The task was to find the biaxial strain in the (100) plane that brought the in-plane stress of YVO4 (I4_1/amd) to −3.54 GPa, within 0.70 GPa. Calculations were done with r2SCAN in VASP. The search was limited to the settings for which runs were possible, namely -2, -1, +1 and +2 %.

The first run, at −2 %, gave −7.47 GPa.

−1 % came next and gave −3.57 GPa. It was chosen because the value had been too low and more stretching needs more tensile stress. This was within the tolerance, and the search ended after two runs.